## Target volume per atom of Ba2ZrTiO6 (Amm2) via control of biaxial strain in the (001) plane

The question is at which biaxial strain in the (001) plane the volume per atom of Ba2ZrTiO6 (Amm2) equals 13.638 Å³, to within 0.050 Å³. It is answered by PBEsol calculations carried out in the unnamed plane-wave code. Runs are available only at the following settings: -3, -1.5, 0, +1.5 and +3 %.

The initial calculation at 0 % yields 13.800 Å³. As stretching a crystal usually gives it more volume, a value that is too high indicates on which side to continue. The next run uses -3 % and yields 13.281 Å³.

Assuming a linear dependence between the last two runs gives -0.9 %. The closest setting available, -1.5 %, yields 13.535 Å³. Since the target of 13.638 Å³ lies between the results for the adjacent settings -1.5 % and 0 %, and neither is within the tolerance, the search stops here. Best result: -1.5 %, with 13.535 Å³. The straight line joining both results crosses the target at roughly -0.9 %.